**Finding the pressure that gives LaCu2 (P6/mmm) a target lattice parameter a**

The question is at which pressure the lattice parameter a of LaCu2 (P6/mmm) reaches 4.2282 Å, within 0.0040 Å. I answered it with optB88-vdW calculations in SIESTA 5.4.2. Keep in mind that I can only compute at 0, 2.5, 5, 7.5 and 10 GPa.

I started at 0 GPa and got 4.3150 Å.

The current value is too high. I went to 2.5 GPa because pressure usually shortens the lattice parameters, and that run returned 4.2883 Å.

The straight line through the last two results hits the target around 8.1 GPa. The closest setting is 7.5 GPa, and that gives 4.2451 Å.

A straight line through the last two runs reaches the target at about 9.5 GPa. The nearest setting I can use is 10 GPa, which gives 4.2272 Å.

That is within the tolerance, so I stopped there.